Locating a crystal with a specified longitudinal speed of sound among crystals that contain lutetium

The question was which of 16 crystals that contain lutetium had a longitudinal speed of sound of 5.26 km/s, within 0.09 km/s. The longitudinal speed of sound was calculated for one candidate at a time with SevenNet-0 in SevenNet. Before the search, the volume per atom of every candidate was available from earlier work, and these values were tabulated as follows.

```
candidate,volume per atom (Å³)
Lu2NbVO8 (I-4),11.89
LuGaO3 (Cm),16.90
Lu2VAsS8 (I-4m2),24.03
Lu3InS4 (Pm-3m),20.47
LaLuTa2O8 (P-1),13.02
LaLuRh6B4 (P6/mmm),13.54
LuTa2AlO8 (Immm),11.80
LuTaO4 (Pc),12.33
LuScNb2O8 (P2),12.42
LuScAl2O6 (P4/mmm),9.86
LuScTaNbO8 (P2),12.38
LuAg2RuO4 (C2/m),14.46
Lu2SiGeO7 (Pm),12.93
LuGaAg2O4 (C2/m),14.23
Lu2HfSiO7 (Cm),14.19
LaLuTa2O8 (C2),13.04
```

Earlier results for crystals that contain lutetium showed that those with a larger volume per atom mostly had a lower longitudinal speed of sound, and this guided the choice of candidates.

For the first candidate, LuAg2RuO4, the calculation gave a longitudinal speed of sound of 4.51 km/s. The result was too low. A candidate with a smaller volume per atom was therefore chosen, LuTa2AlO8 at 11.80 Å³, and it gave 6.03 km/s. The last two results, joined by a straight line, pointed to a volume per atom of about 13.15 Å³. The nearest remaining candidate, LaLuTa2O8 (C2) with 13.04 Å³, gave 5.01 km/s. Based on a linear estimate from the last two results, the target corresponded to a volume per atom of about 12.74 Å³. Next came Lu2SiGeO7, the nearest remaining candidate (12.93 Å³), which gave 5.26 km/s. With this result the crystal being looked for had been found, after four runs.